Adjusting biaxial strain in the (001) plane to reach a target mean nearest-neighbour distance for TlPt5Si (P4/mmm)

To identify the biaxial strain in the (001) plane giving a mean nearest-neighbour distance of 2.5580 Å (tolerance 0.0020 Å) for TlPt5Si (P4/mmm), we performed PBEsol calculations in GPAW at several settings. Runs are available at 0, +0.75, +1.5 and +2.25 % and at no other settings.

At 0 %, the calculated value is 2.5456 Å.

Given that stretching a crystal usually moves its atoms apart, and that the value found so far is too low, the search continues at +0.75 %. The result there is 2.5567 Å.

This meets the target within the tolerance, and the search is therefore complete.